## A target mean nearest-neighbour distance among crystals of space group I4/mmm

Which of 15 crystals of space group I4/mmm has a mean nearest-neighbour distance of 2.765 Å, within 0.010 Å? To find out, we run EAM calculations in LAMMPS 22 Jul 2025, one candidate per run. The table gives the mean atomic mass for all the candidates, known beforehand.

| candidate | mean atomic mass (u) |
|---|---|
| Al3Cu4 | 47.88 |
| Co2Cu | 60.47 |
| TaW5Mo2 | 161.51 |
| Ag2Au | 137.57 |
| Co2Ni5Pt | 75.80 |
| AgW4 | 168.65 |
| Cu3Pd | 74.26 |
| Al5Ni2 | 36.04 |
| Pd2Pt | 135.97 |
| Co2NiPt | 92.91 |
| TiPt8 | 178.72 |
| FePt2 | 148.67 |
| TiMo8 | 90.61 |
| Ni2Pd | 74.60 |
| Ta8Co | 167.39 |

Earlier results for crystals of space group I4/mmm show that those with a higher mean atomic mass mostly have a larger mean nearest-neighbour distance, so we use that to choose.

We start with Pd2Pt, whose mean nearest-neighbour distance comes out as 2.733 Å. The result lies below the target. The next candidate therefore has a higher mean atomic mass, namely FePt2 at 148.67 u, and gives 2.602 Å. That didn't go as expected. With FePt2 we landed further from the target, so clearly the mean atomic mass isn't all that matters. Since the result is too low, TiPt8 comes next. Its mean atomic mass of 178.72 u is higher. The calculation gives 2.768 Å. So this is the crystal we were looking for.